In this exercise we ask at which strain along [100] under uniaxial stress the transverse strain of ZrHfO4 (Pc) reaches 0.215 %, within 0.020 %. We answer it with MACE-MPA-0+D3(BJ) calculations in MACE 0.3.16. The available settings are limited to -1, -0.5, +0.5 and +1 %.

The first run, at +0.5 %, gives -0.121 %. The current value is too low, and a crystal that is stretched in one direction usually shrinks across it. Both together point to -0.5 % as the next setting. Running it gives 0.115 %. Drawing a straight line through the last two points, we expect the target near -0.92 %. We run the closest setting, -1 %, and get 0.224 %. This is within the tolerance, so the search ends here.